PBE+D3(BJ) calculations in VASP 6.6.1, one candidate at a time, are used to find which of 11 crystals of space group Pm has a minimum direct gap of 1.758 eV to within 0.030 eV.

Earlier calculations give the mean nearest-neighbour distance of each candidate:

```
candidate   mean nearest-neighbour distance (Å)
Cd3HgTe4                                 2.8240
GaInS2                                   2.3787
Cd3HgS4                                  2.5404
WMo3Se4S4                                2.4421
Sn2Se3S                                  2.6670
MgZnO2                                   1.9752
Cd3HgSe4                                 2.6526
Mo4Se5S3                                 2.4519
Li2TeH2O                                 1.5720
PtSn3Se3S5                               2.5419
GeSnSe2S2                                2.5280
```

Earlier results for crystals of space group Pm show that those with a larger mean nearest-neighbour distance mostly have a smaller minimum direct gap. This guides the choice of the next candidate.

1. The search starts at WMo3Se4S4, which gives a minimum direct gap of 1.161 eV.
2. Below target. Next is MgZnO2, with a smaller mean nearest-neighbour distance of 1.9752 Å: 1.745 eV.

The result is close enough to 1.758 eV, and the search ends with this crystal.